Calculations with PBE+D3(BJ) in VASP are used to find the strain along [100] under uniaxial stress at which the density of AlCuCl4 (P2/m) matches 3.18 g/cm³, with a tolerance of 0.01 g/cm³. Runs were possible at -2.4, -1.2, 0, +1.2 and +2.4 % only, and the discussion below is confined to these settings.

The search begins at +2.4 %, where the result is 3.04 g/cm³.

At +1.2 %, the calculation gives 3.08 g/cm³. This setting was selected because the preceding value was too low and because stretching a crystal usually lowers its density.

Although the change went the right way, it fell short of the target, so the setting is advanced to 0 %. The result there is 3.11 g/cm³.

A straight line through the last two results reaches the target at about −2.8 %. The nearest available setting is −2.4 %, which gives 3.18 g/cm³.

This lies within the tolerance, and the search therefore ends after four runs.